# Finding the strain along [100] under uniaxial stress that gives Al3NiPtMo (Amm2) a chosen mean nearest-neighbour distance

This section looks for the strain along [100] under uniaxial stress that gives Al3NiPtMo (Amm2) a mean nearest-neighbour distance of 2.6144 Å, allowing a tolerance of 0.0010 Å. The calculations were carried out with r2SCAN in VASP. Only a fixed set of settings was available for the calculations, namely -2.4, -1.2, 0, +1.2 and +2.4 %, so the answer has to be one of these.

A first run was made at 0 %, and the result is 2.6011 Å.

It is known that stretching a crystal usually moves its atoms apart. As the result up to this point was too low, this pointed towards +2.4 %, which gave 2.6138 Å.

This is within the tolerance, so the search ended here.